The task is to set the biaxial strain in the (001) plane so that the band gap of NaBF4 (Cmcm) is 7.78 eV, give or take 0.01 eV. We use PBEsol calculations in GPAW. Before these calculations, the structures had been relaxed with a different method, PBE. Only the following settings are possible for the runs: -1, 0, +1 and +2 %.

At +1 %, the first run gives 7.71 eV. This is below the target. We cannot yet tell which way to move. A second run at +2 % gives 7.66 eV. Fitting a straight line to the last two runs, we expect the target at about -0.4 %. We run at 0 %, as close as we can get. The result is 7.76 eV. The result moved toward the target but fell short. We take a further step, to -1 %, and get 7.82 eV. -1 % and 0 % are neighbouring settings. Their results enclose the target of 7.78 eV. Still, both miss the tolerance. The nearer result is for 0 %, at 7.76 eV. A straight line between them meets the target at about -0.3 %.